At which biaxial strain in the (001) plane does the minimum direct gap of K2BrCl (P4/mmm) reach 4.85 eV, within 0.01 eV? Calculations with PW91 in FLEUR MaX-R8.1 answer this. The geometries come from an earlier relaxation with PBEsol. The possible settings are -1, 0, +1 and +2 %. Values between them were not calculated.

The first run is made at −1 %. The result is 4.89 eV.

A result that is too high at an extreme setting leaves settings on one side only. The search therefore continued with +1 %. This run gave 4.80 eV.

A straight line through the last two runs reaches the target at about −0.1 %. The nearest available setting is 0 %. It gives 4.85 eV.

This is close enough to the target. The search took three runs in all.